For Al7GaP8 (Pm), we are looking for the strain along [010] under uniaxial stress that gives a volume per atom of 20.45 Å³ within 0.02 Å³. Each run is a PET-MAD-S 1.6 calculation in UPET. We can carry out the calculations at -2, -1, 0, +1 and +2 %, and at no other settings.

We started at 0 % and got 20.56 Å³. Our current value is too high, and stretching a crystal usually gives it more volume. That tells us which side to search, so the next setting was -2 %, giving 20.34 Å³. From the last two points, a straight line hits the target at roughly -1.0 %. The closest setting on offer is -1 %, with a result of 20.45 Å³. This is close enough to the target of 20.45 Å³, and we stop after three runs.